Take KLiMn3O6 (C2). We change its pressure until the density is 4.0 g/cm³, within 0.1 g/cm³. The calculations are PBEsol, done in VASP. Nothing between the listed points is computed. The available settings are 0, 4, 8 and 12 GPa.

First try: 4 GPa. That gives 4.2 g/cm³.

Right now we are too high. From physics, pressure raises the density. So the next run should use 0 GPa. That run gives 4.0 g/cm³. That result falls inside the tolerance. The search ends here, with two runs in total.